### Adjusting biaxial strain in the (0001) plane to reach a given volume per atom in ZrSiC2 (P6_3mc)

This search finds the biaxial strain in the (0001) plane for which ZrSiC2 (P6_3mc) reaches a volume per atom of 12.825 Å³, with a tolerance of 0.030 Å³. Runs use optB88-vdW in VASP. Permitted settings for the runs are -3, -2, -1 and 0 %. Intermediate values are not available.

Run 1 is at 0 %: 13.447 Å³. The value is too high. Since stretching a crystal usually gives it more volume, the next run uses -2 %, which gives 13.045 Å³.

The last two runs, joined by a straight line, meet the target at roughly -3.1 %. The next run is at -3 %: 12.843 Å³. The result lies within the tolerance, and no further runs are needed.